Screening crystals of space group Imm2 by net spin moment per atom

Among 9 crystals of space group Imm2, we look for one with a net spin moment per atom of 0.577 μB within 0.020 μB, calculating the net spin moment per atom with PBEsol in VASP 6.6.1 for one candidate at a time. The table below collects the mean nearest-neighbour distance of every candidate from earlier calculations.

```
candidate     mean nearest-neighbour distance (Å)
MnZn2Ge2                                   2.4640
KYCrO3                                     2.0687
Mg2Cu2SiGeO8                               1.8077
HfIn2Cu2SnO8                               2.0444
CoCu3                                      2.4337
TaNbCr2O8                                  1.9348
Fe3NiB4                                    1.9474
KCrBiO3                                    2.0500
CrReW2O12                                  1.7852
```

Earlier results for crystals of space group Imm2 show that those with a larger mean nearest-neighbour distance mostly have a larger net spin moment per atom. This guides the choice of candidates. Our first calculation, for HfIn2Cu2SnO8, gives a net spin moment per atom of 0.025 μB. This is too low, so we turn to a crystal with a larger mean nearest-neighbour distance: MnZn2Ge2, with 2.4640 Å, which gives 0.584 μB. This crystal is the one the search looks for, so it ends here.